Among 11 crystals of space group P6_3/mmc, I looked for one with an isotopically pure lattice thermal conductivity at 300 K of 2325.28 W/(m K) (within 7.00 W/(m K)), calculating candidates one by one with PBEsol in VASP.

Earlier calculations provide the Debye temperature for every candidate, as shown in the following table.

| candidate | elastic Debye temperature (K) |
|---|---|
| ScN | 616 |
| NaNbS2 | 447 |
| KZnAs | 284 |
| MoN2 | 857 |
| Sn | 201 |
| C | 2240 |
| GaCuO2 | 473 |
| LiNbO2 | 679 |
| LiNbS2 | 499 |
| NaNbSe2 | 334 |
| Ge | 343 |

As a guide, earlier results for crystals of space group P6_3/mmc suggest that a higher Debye temperature usually goes with a higher isotopically pure lattice thermal conductivity at 300 K, and candidates are chosen on that basis.

The first candidate is Ge, with a calculated isotopically pure lattice thermal conductivity at 300 K of 46.49 W/(m K). The value is too low. Moving to a higher Debye temperature, the next candidate was C, with 2240 K, and it gave 2329.58 W/(m K). The result agrees with 2325.28 W/(m K), which identifies this crystal as the one sought.